**Targeting a prescribed density of AuPdSn8 (C222) via the biaxial strain in the (010) plane**

For AuPdSn8 (C222), the biaxial strain in the (010) plane required for a density of 8.25 g/cm³ within 0.01 g/cm³ is located by successive PET-MAD-S 1.6 runs in UPET. Calculations are available only at the following settings: -1.6, -0.8, 0, +0.8 and +1.6 %.

The first setting, 0 %, yields 8.36 g/cm³.

The current value is too high. Since stretching a crystal usually lowers its density, the next run uses +1.6 % and gives 8.25 g/cm³.

This agrees with the target within the tolerance. The search ends after two runs.